Share of Cr replaced by Mo needed to reach a target mean nearest-neighbour distance for NbCr2 (cubic Laves)

Using VASP 6.6.1 with OFR2, we look for the share of Cr replaced by Mo at which the mean nearest-neighbour distance of NbCr2 (cubic Laves) comes to 2.614 Å, to within 0.010 Å. Sampling is restricted to 0, 25, 50, 75 and 100 %, with nothing in between.

The search begins at 0 %, with a result of 2.566 Å.

Too low: that was the outcome of the first run, made at the end of the available range. With the search now confined to one side, 50 % is tried next and gives 2.642 Å.

From the last two results, a straight line suggests roughly 32 %. The nearest choice is 25 %, which gives 2.609 Å.

The target of 2.614 Å is met within the tolerance, and the search is complete after three runs.